**BP (wurtzite): steering its volume per atom with the strain along [0001] under uniaxial stress**

Which strain along [0001] under uniaxial stress brings the volume per atom of BP (wurtzite) to 11.545 Å³, give or take 0.020 Å³? Runs with r2SCAN in the unnamed code settle it. The available runs cover -3.6, -2.4, -1.2 and 0 % and nothing in between.

We start at 0 % and obtain 11.673 Å³. The value so far is too high. Since stretching a crystal usually gives it more volume, the next setting to try is -2.4 %, which gives 11.419 Å³. A linear estimate from the last two results points to about -1.2 %. We run the nearest available setting, -1.2 %, and get 11.545 Å³. This result falls inside the tolerance, and the search stops here.